We searched for the strain along [001] under uniaxial stress that brought the mean nearest-neighbour distance of CoIrSiGe (P2_1) to 2.326 Å, within 0.001 Å, using PET-OMat-S calculations performed with UPET. The grid of settings comprised -2, -1, 0, +1 and +2 % only.

Starting at 0 %, we obtained 2.338 Å. The value obtained so far was too high. Since stretching a crystal usually moves its atoms apart, the next run used -2 %, which gave 2.326 Å. This was within the tolerance, and the search ended.